Setting the Grüneisen parameter of ZnSe (zinc blende) by adjusting the share of Zn replaced by Cd

I want the share of Zn replaced by Cd at which ZnSe (zinc blende) has a Grüneisen parameter of 0.42, to within 0.02. To find it, I run PBEsol calculations in VASP 6.6.1. Only the following settings can be computed: 0, 25, 50, 75 and 100 %.

I start at 75 %, which gives 0.56.

Too high. I need a second run to see which way to move, and at 100 % I obtain 0.43.

The result lies within the tolerance, and I end the search.